# Searching among crystals of three elements for a crystal with a chosen effective hole mass

Among 9 crystals of three elements, one with an effective hole mass of 0.147 mₑ within 0.030 mₑ is sought. The calculations use MN15-L in VASP, one candidate at a time. These results rest on structures relaxed earlier with r2SCAN. From earlier calculations, minimum direct gap is already known for each candidate:

```
candidate         structure  minimum direct gap (eV)
In3AsP2               I-4m2                      0.9
Al4GaAs5                I-4                      2.3
MgHgTe2                P3m1                      0.6
PbTiO3     cubic perovskite                      2.2
Al4SbAs3               Amm2                      1.2
Al4GaSb5                I-4                      1.9
ScAlO3                 R-3c                      5.2
BaPtS3             P6_3/mmc                      1.4
Mg2PbS3               P-3m1                      2.7
```

Guiding the choice is a rule from earlier results for crystals of three elements: a larger minimum direct gap mostly comes with a larger effective hole mass.

The search begins with Mg2PbS3, which gives 0.468 mₑ.

Since the result is above the target, BaPtS3 is chosen next for its smaller minimum direct gap of 1.4 eV. Its result is 1.170 mₑ.

That is further from the target than before, so the minimum direct gap of BaPtS3 did not predict it well. The search continues. Since the result is too high, MgHgTe2 is chosen next for its smaller minimum direct gap of 0.6 eV, and it gives 0.163 mₑ.

This crystal is the one that was looked for, and the search ends here.